This page records a search among 11 crystals of two elements for a band gap of 1.064 eV (tolerance 0.200 eV). Each candidate was calculated individually with LDA as implemented in GPAW 26.7.0. The crystal structures used here had previously been relaxed with r2SCAN+D3(BJ).

The mean atomic mass is available for all candidates and is tabulated here.

```
candidate,structure,mean atomic mass (u)
SiCl3,C2/m,33.61
NbS2,R-3m,52.34
SiBr3,C2/m,66.95
GaS,R-3m,50.89
MoSe2,P2_1/m,84.63
GeF4,C2/c,29.72
PBr5,P4/nmm,71.75
Sb2S3,C2/m,67.94
PbF4,I4/mmm,56.64
In2Se3,P-3m1,93.31
SiI3,C2/m,102.20
```

Within crystals of two elements, the mean atomic mass and the band gap have mostly moved in opposite directions in earlier results, those with a higher mean atomic mass having a smaller band gap. The next candidate is chosen accordingly. The first candidate is SiCl3, whose band gap comes out as 4.689 eV. To lower the result, a candidate with a higher mean atomic mass is needed. Sb2S3, at 67.94 u, gives 0.942 eV. Since the value is within the tolerance, this crystal is identified as the one sought, and no further candidates need to be examined.